### A target Debye temperature among crystals that contain gallium

The aim is to find, among 13 crystals that contain gallium, one with a Debye temperature of 393.4 K, within a tolerance of 7.0 K. The calculations use PET-OMat-S+D3(BJ) in UPET 0.3.1 and are done one candidate at a time. The mean nearest-neighbour distance of each candidate is known from earlier calculations and is listed below.

```
candidate           mean nearest-neighbour distance (Å)
Ga5InP6 (Cm)                                       2.37
Ga5InSb6 (P3m1)                                    2.67
ZnGa4CdSe8 (C2)                                    2.45
AlGaInSb3 (Pm)                                     2.69
Ga4Te5Se (P1)                                      2.55
Ga2InSb3 (P3m1)                                    2.68
LaSc5GaN7 (Cm)                                     2.15
AlGaCu2Te4 (I-4)                                   2.57
Al3Ga2As3P2 (Imm2)                                 2.41
Ga4In3P7 (R3m)                                     2.40
GaInCu2O4 (R-3m)                                   1.91
GaInAs2 (P3m1)                                     2.51
Ga4InAs2P3 (P1)                                    2.40
```

For crystals that contain gallium, earlier results suggest that a larger mean nearest-neighbour distance usually comes with a lower Debye temperature, and the search follows this. We start with ZnGa4CdSe8. Its Debye temperature is 238.7 K. The value lies below the target. The next candidate, Ga5InP6, has a smaller mean nearest-neighbour distance of 2.37 Å and yields 387.2 K. So this is the crystal that was looked for, and no further candidates need to be checked.